## Selection of crystals of space group Imm2 by mean nearest-neighbour distance

Which of 15 crystals of space group Imm2 has a mean nearest-neighbour distance of 2.18 Å, within 0.03 Å? The mean nearest-neighbour distance is calculated for one candidate at a time with r2SCAN in the unnamed code.

The candidates, with their known mean atomic mass:

```
candidate    mean atomic mass (u)
InAsTeS2                    76.29
Sc2GeTe2Se2                 82.24
HfAu7Pt                    194.71
In2BSb2As                   93.15
GaIn2P3                     65.38
PdRh7Mo                    102.53
Al2GaAs3                    58.08
ZrSiGeSnO8                  36.55
Ag7AuSn                    118.97
Y3AlInN5                    47.86
GaIn2As3                    87.35
Nb2CN                       52.96
TiTaWC3                     74.78
Ge5C                        62.53
AlGa2Sb2As                  80.81
```

The choice is guided by earlier results for crystals of space group Imm2, in which the mean nearest-neighbour distance is mostly larger where the mean atomic mass is higher.

For In2BSb2As, the first candidate, the mean nearest-neighbour distance comes out as 2.41 Å. Too high, so the search turns to a lower mean atomic mass, choosing Ge5C (62.53 u), which gives 2.16 Å. This crystal is therefore the one sought, and the search ends.